# Search among crystals of space group P4/m for a crystal with a set elastic constant C44

Among 10 crystals of space group P4/m, a crystal with an elastic constant C44 of 116.27 GPa, within 2.00 GPa, is sought. Candidates are calculated one after the other with MACE-MPA-0 in MACE.

Earlier calculations provide the mean nearest-neighbour distance of every candidate, as shown below.

| candidate | mean nearest-neighbour distance (Å) |
|---|---|
| CaZrB4C4 | 1.73 |
| Co4PdPt5 | 2.60 |
| Li2TaAsO6 | 1.98 |
| Fe5Rh4Ir | 2.61 |
| Na2TaNbO6 | 2.11 |
| Li2VBiO6 | 2.02 |
| Li2TaSbO6 | 2.07 |
| Li2ZrWO6 | 2.05 |
| HfCd2SnO6 | 2.13 |
| Fe5CuRh4 | 2.57 |

In choosing candidates, use is made of earlier results for crystals of space group P4/m, in which a higher elastic constant C44 was mostly found where the mean nearest-neighbour distance was larger.

1. A first calculation was made for Na2TaNbO6, giving 80.42 GPa.
2. To bring the result up, a candidate with a larger mean nearest-neighbour distance is needed. The next calculation is for Fe5CuRh4, with a mean nearest-neighbour distance of 2.57 Å, and gives 109.04 GPa.
3. The value is too low. The search moves to a larger mean nearest-neighbour distance. For Fe5Rh4Ir, with 2.61 Å, the result is 116.11 GPa.

The result matches the target, 116.27 GPa, and this crystal is accepted. The search is completed after three runs.